The aim here is to find the biaxial strain in the (10-10) plane at which the volume per atom of TiMoCN (P3m1) reaches 9.59 Å³ within 0.03 Å³, using PET-OMAD-S calculations in UPET. Runs are available at -3.6, -2.4, -1.2 and 0 % and at no other settings, which means the setting in question can only be one of these.

Starting at 0 %, the calculation gives 10.00 Å³. It is known that stretching a crystal usually gives it more volume. With the current value too high, this pointed the search toward −2.4 %, and the run there gave 9.69 Å³. A straight line through the last two runs reaches the target at about −3.2 %, so the nearest available setting, −3.6 %, is taken next and gives 9.53 Å³. No available setting met the tolerance. The target 9.59 Å³ lies between the results for −3.6 % and −2.4 %, which are neighbours among the settings, but neither came close enough. The nearer of the two is −3.6 %, at 9.53 Å³, and a straight line between the two results reaches the target at about −3.1 %.